**Ionisation energy across films that contain oxygen**

Among 12 films that contain oxygen, I searched for one with an ionisation energy of 3.958 eV, within 0.100 eV. The calculations used PBE in GPAW, one candidate per run.

From earlier calculations we have the mean nearest-neighbour distance for each candidate:

\begin{tabular}{lrrr}
\hline
candidate & crystal structure & film & mean nearest-neighbour distance (Å) \\
\hline
YNbO4(001) & P2/c & 8.0 Å & 1.94 \\
BaSrO2(110) & P4/mmm & 5.4 Å & 2.48 \\
Sr2TiSnO6(100) & I4/m & 5.7 Å & 2.02 \\
ZrGeO4(100) & I-4m2 & 7.7 Å & 1.88 \\
LaAuO2(11-20) & R-3m & 5.8 Å & 2.10 \\
ZrHf2TiO8(010) & Cmm2 & 10.2 Å & 1.99 \\
PbAs2O6(11-20) & P-31m & 7.5 Å & 1.87 \\
TiO2(001) & I4\_1/amd & 12.1 Å & 1.95 \\
SiGeO4(001) & P2/c & 9.3 Å & 1.74 \\
Ta2O5(010) & Cmmm & 19.7 Å & 1.95 \\
HfSiO4(010) & Cmmm & 6.6 Å & 1.85 \\
HfO2(100) & P4\_2/mnm & 12.1 Å & 2.04 \\
\hline
\end{tabular}

The choice was guided by earlier results for films that contain oxygen. In those, a larger mean nearest-neighbour distance mostly came with a lower ionisation energy. The first candidate is SiGeO4(001). Its ionisation energy comes out as 7.437 eV. The result is above the target. I moved to a crystal with a larger mean nearest-neighbour distance, LaAuO2(11-20) with 2.10 Å. It comes out at 3.938 eV. So this is the crystal that meets 3.958 eV.